### A search among crystals that contain boron for a prescribed band gap

This study searches 13 crystals that contain boron for a band gap of 3.513 eV within 0.300 eV. Each candidate is evaluated in turn with B3LYP as implemented in VASP. All structures had been optimised with PBE before the present calculations.

The mean atomic mass, already known for every candidate, is listed below.

```
candidate      structure  mean atomic mass (u)
B2PN                 R3m                 16.65
Al4B4Sb5As3         P3m1                 61.55
ScBN2             Pna2_1                 20.95
ScGaBN3             P3m1                 27.92
Sc2InBN4            P3m1                 33.95
GaInBN3             P3m1                 39.56
BN              wurtzite                 12.41
Al2BSb2As           P3m1                 63.87
BPO4              P3_121                 17.63
AlGaBN3             P3m1                 24.92
BAs          zinc blende                 42.87
GaBSbN3             P3m1                 40.72
Al3BAs4               Pm                 48.93
```

Previous results for crystals that contain boron reveal an inverse correlation: those with a higher mean atomic mass mostly exhibit a smaller band gap. This informs the order of evaluation.

The search starts with BPO4, yielding 9.311 eV. With the value too high, a higher mean atomic mass is sought, and Al3BAs4 (48.93 u) is selected. It returns 1.796 eV. A linear estimate from the last two results suggests that the target corresponds to a mean atomic mass near 41.78 u. The nearest remaining candidate is GaBSbN3, with 40.72 u, which yields 0.000 eV. The result for GaBSbN3 moved away from the target, contrary to the rule of thumb, indicating that the mean atomic mass alone does not determine the outcome. The search therefore continues. Since the result lies below the target, the next candidate should have a lower mean atomic mass. The choice is ScBN2 (20.95 u), giving 3.421 eV. As this matches the target within the tolerance, the crystal sought has been found and the search terminates.